At what biaxial strain in the (001) plane does the density of KNaTa2O6 (Amm2) come to 6.97 g/cm³, within a tolerance of 0.02 g/cm³? This is settled by calculations at the PBEsol level in ABINIT 10.8.3. Calculations are, however, available only at 0, +1.5, +3 and +4.5 %, so the answer must be drawn from these settings alone.

At +4.5 %, the calculation yields 6.58 g/cm³. Because stretching a crystal usually lowers its density, a value that is too low indicates which side of the range to explore. The next run, at +1.5 %, yields 6.84 g/cm³. On a linear estimate, the target should be met at approximately 0.0 %. The closest setting on offer is 0 %, and there the result is 6.97 g/cm³. This falls within the tolerance, and the search concludes after three runs.